## The biaxial strain in the (001) plane that gives AlF3 (ReO3 type) a chosen minimum direct gap

The minimum direct gap of AlF3 (ReO3 type) should come to 8.079 eV, within 0.030 eV. The biaxial strain in the (001) plane that achieves this is sought with LDA in Quantum ESPRESSO 7.5. Runs are possible only at -2, -1, 0, +1 and +2 %.

The first run, at 0 %, gives 8.453 eV. The value exceeds the target. To find the direction, a second run is made at -1 %. Result: 8.562 eV. The result drifted from the target. Reversing to +2 % gives 8.072 eV. That is within the tolerance of the target, so the search ends. Exactly 8.079 eV lies at about +1.96 %, interpolating between runs.